Finding the shear strain between [100] and [001] that gives TiNbO4 (I-4m2) a chosen mean nearest-neighbour distance

This section finds the shear strain between [100] and [001] at which TiNbO4 (I-4m2) has a mean nearest-neighbour distance of 1.980 Å, within 0.001 Å. The runs use PBEsol in VASP. Values can be obtained at 0, +2.25, +4.5 and +6.75 %, but not in between.

The search starts at 0 %. This gives 1.988 Å.

Too high a result at the end of the range leaves only one direction open. The first run gave such a result. The next run therefore uses +2.25 %. It yields 1.980 Å.

With this, the target is reached. Two runs were needed in total.